**Searching crystals that contain tin for a target density of states near the Fermi level**

This search goes through 11 crystals that contain tin until one reaches a density of states near the Fermi level of 0.34 states/eV per atom within 0.01 states/eV per atom. Calculations use r2SCAN in the unnamed code, one candidate at a time. The geometries used here were relaxed with r2SCAN+rVV10 in a separate step. The mean atomic mass of each candidate is already known:

```
candidate  structure  mean atomic mass (u)
SiSnPbC          R3m                  91.5
TaSnTe4         P2/m                 135.0
MoSnSeS3          Pm                  65.0
Sn2Te3Se        P3m1                 116.5
SiSn3C2         P3m1                  68.0
WSnTe4          P3m1                 135.5
WSnSe4          P3m1                 103.1
HfSiSnC          R3m                  84.3
SnGeSiC          R3m                  57.9
Si2SnC3         P3m1                  35.2
ZnCuSn2O4       P4mm                  53.8
```

In earlier results for crystals that contain tin, the density of states near the Fermi level is mostly higher where the mean atomic mass is higher. The search relies on this within these crystals. Starting with MoSnSeS3, we obtain a density of states near the Fermi level of 0.31 states/eV per atom. The value falls short. SiSn3C2, with a higher mean atomic mass of 68.0 u, is tried next and gives 0.26 states/eV per atom. This runs against the rule of thumb. The result for SiSn3C2 lies further from the target, so the mean atomic mass does not tell the whole story. Since the value is too low, we choose SiSnPbC, whose mean atomic mass is higher at 91.5 u. The result is 0.34 states/eV per atom. It is the crystal that was looked for, found after three runs.